### A target Debye temperature among crystals that contain selenium

Question: which of 9 crystals that contain selenium has a Debye temperature of 136.65 K, within 3.00 K? The Debye temperature is calculated with PET-MAD-S 1.6 in UPET, one candidate at a time. Each candidate's volume per atom, as found in earlier calculations, is given in the table.

```json
[
  {"candidate": "HgSe", "structure": "zinc blende", "volume per atom (Å³)": 29.814},
  {"candidate": "PtSnSe4", "structure": "Imma", "volume per atom (Å³)": 25.768},
  {"candidate": "Ir3Te5Se", "structure": "Cm", "volume per atom (Å³)": 23.568},
  {"candidate": "Zn3Cd2SeS4", "structure": "Cm", "volume per atom (Å³)": 22.333},
  {"candidate": "InCuSeS", "structure": "R3m", "volume per atom (Å³)": 22.647},
  {"candidate": "ZnCd2Se3", "structure": "I-4m2", "volume per atom (Å³)": 26.673},
  {"candidate": "Mg2Hg4Se3S3", "structure": "P3m1", "volume per atom (Å³)": 26.807},
  {"candidate": "Li2SeC2SN2", "structure": "Pm", "volume per atom (Å³)": 21.895},
  {"candidate": "Zn2Cd2TeSe2S", "structure": "P3m1", "volume per atom (Å³)": 26.209}
]
```

Since earlier results for crystals that contain selenium mostly pair a larger volume per atom with a lower Debye temperature, the search is guided by the volume per atom.

First candidate: InCuSeS, with 228.42 K. To lower the result, the next crystal has a larger volume per atom: HgSe, 29.814 Å³, giving 137.92 K. This crystal meets the target 136.65 K, and the search ends.